The question is which of 9 crystals that contain carbon has a mean nearest-neighbour distance of 2.20 Å, within 0.04 Å. It is answered by calculating the mean nearest-neighbour distance of the candidates one by one, with PBE in the unnamed code.

The following table lists the mean atomic mass of each candidate, which is already known.

| candidate | mean atomic mass (u) |
|---|---|
| Nb4MoCN4 (R3m) | 54 |
| Si3Sn2Pb2C3 (R3m) | 77 |
| Hf2PbC (P6_3/mmc) | 144 |
| Pr3ZnC (Pm-3m) | 100 |
| LiMgC12 (P6/mmm) | 13 |
| Ti2Mo2CN (I-4m2) | 52 |
| Hf4CN3 (Cmmm) | 96 |
| Si4Ge3CO16 (C2) | 25 |
| HfMoSi2C4 (P3m1) | 47 |

The choice of candidates can be guided by earlier results for crystals that contain carbon. In those, the mean nearest-neighbour distance was mostly larger when the mean atomic mass was higher.

1. A value of 2.70 Å is obtained for Pr3ZnC, the first candidate.
2. The result lies above the target. For this reason HfMoSi2C4 is taken next, as its mean atomic mass is lower (47 u). A value of 1.95 Å is obtained.
3. From the last two results, a straight line suggests a mean atomic mass of about 65 u. The candidate closest to this is Nb4MoCN4, with 54 u, and a value of 2.19 Å is found.

This crystal is therefore the one that was looked for, and the search is complete.